Which of the films with (0001) faces has the work function we want

Among 10 films with (0001) faces, I searched for one with a work function of 3.489 eV, within 0.040 eV. The calculations used LDA in VASP 6.6.1, one candidate per run.

Here is the mean nearest-neighbour distance of each candidate, taken from earlier calculations.

```
candidate	crystal structure	film	mean nearest-neighbour distance (Å)
Mg3Cd3Sn2(0001)	–	10 Å, Cd at the surface	3.07
Ti3AgS3(0001)	P6_3/mmc	11.2 Å	2.38
LiHg3(0001)	P6_3/mmc	4.7 Å	3.02
FeNi(0001)	–	8 Å, Fe at the surface	2.41
Te(0001)	P3_221	4.0 Å	2.59
MoSi2(0001)	P6_222	13.1 Å	2.49
Hf(0001)	P6/mmm	7.1 Å	2.83
NiCu(0001)	–	8 Å, Cu at the surface	2.42
TaSi(0001)	P6_3/mmc	4.9 Å	2.50
Al3Ni2(0001)	P-3m1	14.8 Å	2.39
```

For films with (0001) faces, earlier results link the two properties in opposite directions. Those with a larger mean nearest-neighbour distance mostly have a smaller work function. I picked candidates on that basis. I started with MoSi2(0001), which gives 4.460 eV. The result is above the target. I moved to a crystal with a larger mean nearest-neighbour distance, Hf(0001) with 2.83 Å. It comes out at 3.479 eV. That settles it, after two runs in total.